**Screening phosphorus-doped crystals for a target gap between filled and empty levels**

Which of 12 phosphorus-doped crystals has a gap between filled and empty levels of 0.755 eV, within 0.030 eV? Candidates are calculated one at a time with r2SCAN in the unnamed plane-wave code.

Each candidate's change in volume per atom, as obtained in earlier calculations, is given here.

\begin{tabular}{lrrr}
\hline
candidate & crystal structure & defect & change in volume (\%) \\
\hline
BaO & NiAs type & P-doped, cell of 48 atoms & 3.05 \\
Ga2Ag2Te3S & C2 & P-doped, cell of 32 atoms & -2.46 \\
HfCu2Se3 & C2/m & P-doped, cell of 24 atoms & -1.67 \\
CsCuC2 & P4\_2/mmc & P-doped, cell of 32 atoms & 0.80 \\
Y2TaNbO8 & C2 & P-doped, cell of 24 atoms & 7.07 \\
PbO2 & Pa-3 & P-doped, cell of 24 atoms & 8.34 \\
LaVO4 & P2\_1/c & P-doped, cell of 24 atoms & 5.53 \\
SiGe9 & I-4 & P-doped, cell of 40 atoms & 1.04 \\
Zn3Be2Te3Se2 & R3m & P-doped, cell of 30 atoms & -3.16 \\
Sr3Ti2O7 & I4/mmm & P-doped, cell of 48 atoms & 3.44 \\
AlCdBiTe & R3m & P-doped, cell of 28 atoms & -2.32 \\
TiSiC2 & P3m1 & P-doped, cell of 48 atoms & 2.16 \\
\hline
\end{tabular}

In earlier results on phosphorus-doped crystals, changes in volume per atom and gaps between filled and empty levels mostly rise together, a larger change in volume per atom going with a larger gap between filled and empty levels. The search relies on this.

Run 1: P-doped TiSiC2, giving 0.363 eV. Too low. A candidate with a larger change in volume per atom is next, P-doped Y2TaNbO8 (7.07 %), which gives 0.936 eV. Linear estimate: change in volume per atom of about 5.52 %. Nearest remaining candidate: P-doped LaVO4 (5.53 %), giving 0.743 eV. The search stops here, since this crystal matches 0.755 eV.